**A wanted maximum zone-centre phonon frequency without LO shift for BiClO (P4/nmm) by adjusting the pressure**

The aim is the pressure at which BiClO (P4/nmm) has a maximum zone-centre phonon frequency without LO shift of 506 cm⁻¹, to within 1 cm⁻¹. Calculations use PET-OMat-S+D3(BJ) in UPET. The available settings are 0, 2, 4, 6 and 8 GPa. No other setting can be run.

First, 6 GPa: the run gives 500 cm⁻¹. Since the result is too low and a single run says nothing about direction, 8 GPa is tried next. The result is 506 cm⁻¹. This is within the tolerance. The search is complete after two runs.